# Setting the minimum direct gap of NbVO5 (Pmn2_1) by thickness of a film with (100) faces

This search determines the thickness of a film with (100) faces that brings the minimum direct gap of NbVO5 (Pmn2_1) to 2.296 eV (tolerance 0.030 eV). Each run is a PBE calculation in VASP. Runs are available only at 3.7, 5.6, 7.4 and 9.3 Å.

Run 1 at 7.4 Å: 2.151 eV. The result is below the target. To learn the direction, a run at 9.3 Å follows, which gives 1.826 eV. Since the value moved away from the target, 5.6 Å on the other side comes next and yields 2.276 eV. The search is complete after three runs, since this value is within the tolerance.

The complete set of runs, in the order they were made, appears in the table below.

| thickness (Å) | minimum direct gap (eV) |
|---|---|
| 7.4 | 2.151 |
| 9.3 | 1.826 |
| 5.6 | 2.276 |